**Selecting from crystals of four elements by maximum zone-centre phonon frequency without LO shift**

The search covers 16 crystals of four elements. Sought: a maximum zone-centre phonon frequency without LO shift of 745.30 cm⁻¹ within 30.00 cm⁻¹, calculated with SevenNet-0 in SevenNet, one candidate per run. Earlier calculations give the following mean nearest-neighbour distance for the candidates.

| candidate | structure | mean nearest-neighbour distance (Å) |
|---|---|---|
| ZrSiGeO6 | P2 | 1.708 |
| InB3Sb2P2 | R3m | 2.122 |
| HfTa2Nb2N5 | I4mm | 2.195 |
| NiCu5AgPt | Pmm2 | 2.558 |
| CuSbC2O6 | R-3 | 1.495 |
| NaInPCl | P-6m2 | 2.510 |
| ScGaInN3 | I4mm | 2.128 |
| TiMoSi2Ge2 | F222 | 2.572 |
| GeBi2Te3S | Imm2 | 2.839 |
| ZrTaSiC | R3m | 2.357 |
| Si3Ge2SnC2 | Pm | 2.050 |
| Li2VFeS4 | C2/m | 2.388 |
| Ni2Pd2SiGe3 | Pm | 2.388 |
| Sc2Al3GaN6 | P4mm | 2.031 |
| ZrNiRuSi2 | I-4m2 | 2.456 |
| TiNbWN3 | P3m1 | 2.132 |

Guide for the search: in crystals of four elements, earlier results pair a larger mean nearest-neighbour distance mostly with a lower maximum zone-centre phonon frequency without LO shift.

1. Starting with Si3Ge2SnC2, the maximum zone-centre phonon frequency without LO shift comes out as 695.91 cm⁻¹.
2. Since the value is below the target, ZrSiGeO6 follows, with its smaller mean nearest-neighbour distance of 1.708 Å. It gives 1052.69 cm⁻¹.
3. A straight line through the last two results puts the target at a mean nearest-neighbour distance of about 2.003 Å. Nearest among those left: Sc2Al3GaN6 (2.031 Å), giving 806.80 cm⁻¹.

Search ended without a match after three runs. From the results so far and the search rule, the wanted crystal should have a mean nearest-neighbour distance between 2.031 Å and 2.050 Å, but no untried candidate falls in that range. Closest result: Si3Ge2SnC2, at 695.91 cm⁻¹.